The task: find, among 11 films that contain germanium, a crystal whose minimum direct gap equals 0.85 eV to within 0.10 eV. r2SCAN calculations in the unnamed code handle one candidate at a time. The table below lists the mean nearest-neighbour distance for each candidate, taken from earlier calculations.

```
candidate            crystal structure                    film  mean nearest-neighbour distance (Å)
Cu2GeSe3(010)                       Cc                  11.9 Å                                2.370
Sr3Ge2PbCl12(11-20)                  –  8 Å, Ge at the surface                                2.828
Cd2Ge2As3P(110)                      –   8 Å, P at the surface                                2.417
GeSn4Te4Se(11-20)                  R3m                   6.5 Å                                2.772
CaMgGe(110)               half-Heusler                   4.8 Å                                2.779
Ge2SnO6(001)                      C2/c                   5.3 Å                                1.780
ZnGeO3(11-20)                      R-3                   5.0 Å                                1.847
LiGeBO4(100)                       I-4                   9.0 Å                                1.564
SiGeN2O(100)                      P2_1                  19.1 Å                                1.683
SiGeO4(010)                       Cmmm                   6.1 Å                                1.769
LaTaSiGeO8(100)                  I-4m2                  10.4 Å                                1.774
```

Earlier results for films that contain germanium show that those with a larger mean nearest-neighbour distance mostly have a smaller minimum direct gap. We use this to guide the choice.

The search begins with LiGeBO4(100) and obtains 4.17 eV.

Since the value is too high, we choose GeSn4Te4Se(11-20), with a larger mean nearest-neighbour distance of 2.772 Å, and obtain 0.79 eV.

With this the target 0.85 eV is reached, and this crystal is our answer. The search uses two runs.